# Search over pressure for the minimum direct gap of Li4MgGeO4 (C2/m)

The pressure giving Li4MgGeO4 (C2/m) a minimum direct gap of 1.29 eV (within 0.02 eV) is sought. Each run uses PBEsol in VASP 6.6.1. Runs are available only at 0, 2.5, 5 and 7.5 GPa.

Run 1, at 7.5 GPa: 1.58 eV. Result of the first run is above the target. That run already sat at the limit of the range, so the search can only move one way. 5 GPa gives 1.43 eV. From a linear fit to the last two runs, target near 2.7 GPa. Closest setting 2.5 GPa gives 1.28 eV. This is within the tolerance around the target of 1.29 eV, so the search ends here after three runs.